# Setting the volume per atom of CuAuSn2 (P-3m1) through the biaxial strain in the (0001) plane

The aim here is to find the biaxial strain in the (0001) plane at which CuAuSn2 (P-3m1) has a volume per atom of 21.9 Å³, within 0.1 Å³, using MACE-MPA-0 calculations in MACE. Only the settings 0, +1, +2 and +3 % are available for runs in this workflow.

Starting at +2 % gives a value of 22.1 Å³. Because stretching a crystal usually gives it more volume and the current value is too high, the workflow selects 0 % as the next setting. It returns 21.6 Å³. The last two runs, joined by a straight line, point to about +1.2 %. Running at the nearest available setting, +1 %, gives 21.9 Å³. The result is close enough to 21.9 Å³, and the search stops here after three runs.